In this exercise we ask at which biaxial strain in the (100) plane the Fermi velocity of RhRu (C2/m) reaches 5.094 ×10⁵ m/s, within 0.020 ×10⁵ m/s. We answer the question with PBE calculations in SIESTA. Only -1.6, -0.8, 0, +0.8 and +1.6 % are available as settings for the runs, and any answer must be chosen from among them.

As a starting point we take 0 %, and the result is 4.965 ×10⁵ m/s. The value lies below the target. Since one run does not show the direction, we try −0.8 % next, which gives 5.061 ×10⁵ m/s.

The result improved but did not reach the target, so we continue to −1.6 %, where the calculation gives 5.152 ×10⁵ m/s. At this point the search stops without success: the settings −1.6 % and −0.8 % are adjacent, their results bracket the target of 5.094 ×10⁵ m/s, and both lie outside the tolerance. The nearest result belongs to −0.8 % and is 5.061 ×10⁵ m/s. A straight line through the two points crosses the target near −1.09 %.

The table below lists every run described above, in the order in which it was carried out.

```json
[
  {"strain (%)": 0, "mean Fermi velocity (×10⁵ m/s)": 4.965},
  {"strain (%)": -0.8, "mean Fermi velocity (×10⁵ m/s)": 5.061},
  {"strain (%)": -1.6, "mean Fermi velocity (×10⁵ m/s)": 5.152}
]
```